Calculations with PET-MAD-S 1.6, run in UPET, are used here to find which of 11 crystals of space group Imm2 has a volume per atom of 8.588 Å³, within a tolerance of 0.500 Å³, testing one candidate at a time.

To guide the choice, the table below gives the mean atomic mass of each candidate, which is known in advance.

```
candidate,mean atomic mass (u)
Al2NiCu,44.05
Ta2CN,96.98
ZnCd4S5,67.53
Ge2N2O,37.85
Sc2AlIn2N5,41.66
GeC3,27.17
HfNb2CN2,67.39
Zn3Cd4Te7,109.93
SiGe2,57.78
Zn2CdSeS2,64.38
TaNbTeC,103.37
```

For crystals of space group Imm2, earlier results suggest a useful rule: where the mean atomic mass is higher, the volume per atom is mostly larger too. This helps decide which candidate to try.

1. The first candidate is TaNbTeC, whose volume per atom comes out at 16.555 Å³.
2. This is too high, so the next candidate should have a lower mean atomic mass: ZnCd4S5, with 67.53 u. It gives 24.077 Å³.
3. With ZnCd4S5, the value went the wrong way despite the rule of thumb. Clearly the mean atomic mass is not the only factor, and the search continues. To bring the value down toward the target, we take GeC3, with a lower mean atomic mass of 27.17 u. Its result is 8.584 Å³.

The value now falls within the accepted range around the target, so this is the crystal the search was after.